Aim of this series: pick out, from 10 crystals of the CsCl type, a crystal with a degree of spin polarisation near the Fermi level of 35.1 % within 2.0 %, calculating one candidate at a time with r2SCAN+rVV10 in VASP 6.6.1.

The table below records the volume per atom of the candidates, taken from earlier calculations.

| candidate | volume per atom (Å³) |
|---|---|
| TiAu | 17.137 |
| CoPt | 13.703 |
| VPt | 15.003 |
| CoNi | 10.842 |
| FePd | 13.912 |
| MnRh | 13.726 |
| CoPd | 13.586 |
| TiCu | 14.290 |
| FeNi | 11.334 |
| MnAg | 16.396 |

The next candidate was chosen using earlier results for crystals of the CsCl type, in which a larger volume per atom mostly came with a lower degree of spin polarisation near the Fermi level.

The first crystal calculated was CoPt, with a result of 77.3 %. The last result was above the target. Next was TiAu, chosen for its larger volume per atom of 17.137 Å³, and it gave 21.7 %. A linear estimate gave a volume per atom of about 16.309 Å³ for the target. Among the remaining crystals, MnAg (16.396 Å³) came nearest. It gave 36.0 %. The value fell within the tolerance, so the search ended with this crystal.